The transverse speed of sound of GaInAsP (P3m1) as a function of share of Ga replaced by Al

At what share of Ga replaced by Al does the transverse speed of sound of GaInAsP (P3m1) reach 2.72 km/s within 0.01 km/s? Runs with PET-OMat-S in UPET settle this. Calculations are available only at 0, 33.3, 66.7 and 100 %, so the answer must be chosen from these settings.

A first calculation at 0 % yields 2.56 km/s. A value below the target at the extreme first setting leaves only the settings on one side. Of these, 33.3 % comes next and yields 2.64 km/s. A straight line through the two latest results gives about 67 % for the target. The nearest available setting, 66.7 %, yields 2.73 km/s. This meets the target of 2.72 km/s within the tolerance, and no further runs are needed.